Tuning the minimum direct gap of BN (single layer) by biaxial strain in its plane

To find out which biaxial strain in its plane brought the minimum direct gap of BN (single layer) to 5.361 eV (within 0.010 eV), I did a series of calculations in VASP with r2SCAN. Only the settings 0, +0.8, +1.6 and +2.4 % were available for runs, so I could not check anything in between.

At +2.4 %, the first result was 5.227 eV. The result from the first run, made at an end setting, was too low. Because no setting existed past that end, the search could only continue in one direction, and +1.6 % gave 5.294 eV. A straight line through the last two runs reached the target at about +0.80 %. The nearest available setting was +0.8 %, which gave 5.362 eV. The result was within the tolerance, which ended the search after three runs.